### Picking out one of the crystals that contain gallium by its estimated Vickers hardness

Among 13 crystals that contain gallium, I looked for one with an estimated Vickers hardness of 4.5 GPa (within 0.2 GPa), calculating the candidates one after another with PET-OMAD-S in UPET 0.3.1.

For each candidate, the formation energy is known from previous calculations and is shown below.

```
candidate   structure  formation energy (eV/atom)
Al2GaN3         I-4m2                      -1.183
AlGa2In3P6       P31m                      -0.296
AlGa3P3N          R3m                      -0.402
Ga6Sb2AsP3         C2                      -0.249
Ga5SbAsP3         R3m                      -0.288
GaIn5Sb6         P3m1                      -0.069
AlGa2As3         P3m1                      -0.349
Ga2In2SbP3       Amm2                      -0.184
Ga2AsP          I-42d                      -0.356
AlGaIn2Sb4        I-4                      -0.094
Ga2InAs3         Imm2                      -0.264
Ga4SbAs3        I-42m                      -0.252
Ga6AsP5            Cm                      -0.384
```

For crystals that contain gallium, earlier results show that the estimated Vickers hardness is mostly lower where the formation energy is higher, so the search follows that trend.

1. For the first candidate, Al2GaN3, the calculated estimated Vickers hardness is 16.5 GPa.
2. Being too high, this calls for a candidate with a formation energy that is higher. Ga2In2SbP3, at -0.184 eV/atom, gives 4.5 GPa.

That matches the target of 4.5 GPa, and the search ends after two runs.